At what biaxial strain in the (010) plane is the band gap of TaNbO5 (Pmc2_1) equal to 2.652 eV, within 0.007 eV? We settle this with PBEsol calculations in CP2K. Keep in mind that the runs are limited to -1.2, 0, +1.2 and +2.4 %.

The first run, at 0 %, gives 2.749 eV.

This lies above the target. To see which way the value moves, we run at +2.4 % as well and get 2.655 eV. This is within the tolerance, and no further runs are needed.